# Setting the biaxial strain in the (0001) plane to match a wanted volume per atom for GaAlP2 (R3m)

The question here is at which biaxial strain in the (0001) plane the volume per atom of GaAlP2 (R3m) reaches 19.489 Å³, within 0.070 Å³. We answer it with PBEsol calculations in SIESTA 5.4.2. The settings available for a run are -4.5, -3, -1.5 and 0 %, and nothing in between.

At 0 %, the first calculation comes out at 20.934 Å³. Running −1.5 % next gives 20.429 Å³. This setting was chosen because the value was too high and stretching a crystal usually gives it more volume.

A linear estimate from the last two runs suggests −4.3 %. The nearest setting on offer is −4.5 %, and it gives 19.453 Å³. Since the value is within the tolerance, the workflow stops at this point.